For HfVMn (Imma), the uniaxial stress is to be brought to 3.072 GPa, within 0.300 GPa, by choice of strain along [001] under uniaxial stress. Each run is a calculation with PBE in GPAW 26.7.0. The calculations are restricted to the settings -2, -1, +1 and +2 %.

At -2 %, the first run yields -3.110 GPa.

With the value too low, the next setting is chosen on the side indicated by physics: more stretching needs more tensile stress. This gives -1 %, with the result -1.550 GPa.

A straight line through the last two runs reaches the target at about +2.0 %. The nearest available setting is +2 %, which gives 3.118 GPa.

The tolerance is met, so no further run is needed.